## Finding a crystal with a chosen formation energy among crystals that contain cadmium

This section describes a search over 12 crystals that contain cadmium. The target is a formation energy of -0.618 eV/atom, with a tolerance of 0.050 eV/atom, and each formation energy is computed with r2SCAN in VASP, one candidate at a time.

For every candidate we already know the mean atomic mass, as listed below.

```
candidate	structure	mean atomic mass (u)
CdPbTe2	P3m1	143.70
Cd2SeS	I2_12_12_1	83.96
Cd3Te2Se	C2/m	111.90
ZnCdO2	P3m1	52.45
Zn5Cd3O8	Pm	49.51
Li4CdP2	R-3m	28.87
ZrCd3	Cu3Au type	107.11
CdPb3Te2Se2	P2_1/m	143.39
Cd2Sn2BiSb3	C2	129.56
CsKCdSe2	P-4m2	88.47
Cs3CdBr5	I4/mcm	101.18
Mg2BeCd2HgTe6	Pm	104.05
```

In crystals that contain cadmium, as earlier results show, the formation energy is mostly higher when the mean atomic mass is higher. This served as our guide in the search.

For Cd3Te2Se, the first candidate, the calculated formation energy is -0.460 eV/atom. Too high, so we move to a lower mean atomic mass. The candidate Cs3CdBr5 has 101.18 u and gives -1.839 eV/atom. A linear estimate from the last two results gives a mean atomic mass of about 110.67 u. The closest remaining candidate is ZrCd3, at 107.11 u. It gives -0.133 eV/atom. To bring the value down, we take Mg2BeCd2HgTe6, which has a lower mean atomic mass (104.05 u). This gives -0.613 eV/atom. This is within the tolerance of the target value, so this crystal is the one we wanted and no further candidates need to be checked.